Search among crystals of space group P4/nmm for a set minimum direct gap

The aim is to find, among 8 crystals of space group P4/nmm, one with a minimum direct gap of 4.80 eV to within 0.10 eV. Each candidate is calculated in turn with WC in FLEUR. The crystal structures had been relaxed with PBE before these calculations. The known mean atomic mass of all candidates is listed in the following table.

```
candidate  mean atomic mass (u)
SrBrF                      62.2
LaCuSeO                    74.4
SrClF                      47.4
LaClO                      63.5
BaClF                      63.9
CaClF                      31.5
SnBrCl                     78.0
SrIF                       77.8
```

In earlier results for crystals of space group P4/nmm, the mean atomic mass and the minimum direct gap mostly moved in opposite directions, with a higher mean atomic mass matching a smaller minimum direct gap. This informs which candidate comes next. The first result, for LaCuSeO, is 1.39 eV. The value is short of the target, so we pick CaClF, whose mean atomic mass is lower at 31.5 u. The calculation gives 5.58 eV. The result exceeds the target. We move to a higher mean atomic mass and take SrClF (47.4 u), which yields 5.78 eV. The result for SrClF moved away from the target, against the rule of thumb, so the mean atomic mass is not all that counts. The search continues. Since the value is above the target, we turn to SrBrF, with a higher mean atomic mass of 62.2 u. It returns 4.80 eV. That meets the target of 4.80 eV within the tolerance. The search ends here, after four runs.